## Search among crystals of space group R-3m that contain boron for a target shear modulus

Among 11 crystals of space group R-3m that contain boron, one with a shear modulus of 207.3 GPa, within 4.0 GPa, was sought. Each candidate was calculated in turn with PBE in GPAW. The table below lists the formation energy of the candidates, taken from earlier calculations.

```
candidate  formation energy (eV/atom)
Nb2MoB6                        -0.591
Ti2MoB6                        -0.840
Y2MgB6                         -0.401
Zr2TaB6                        -0.920
TiMo2B6                        -0.579
ZrTa2B6                        -0.794
ZrTaB2                         -0.559
Ta2NbB6                        -0.686
TaNb2B6                        -0.716
NbMo2B6                        -0.459
LuY2B6                         -0.611
```

For crystals of space group R-3m that contain boron, earlier results indicated that the shear modulus is mostly lower where the formation energy is higher. This was used to pick candidates.

1. Nb2MoB6 was taken as the first candidate. Its shear modulus was 188.7 GPa.
2. Since the value was too low, Ta2NbB6 was calculated next, as its formation energy of -0.686 eV/atom was lower. The result was 206.3 GPa.

This crystal met the target of 207.3 GPa and was therefore the one sought.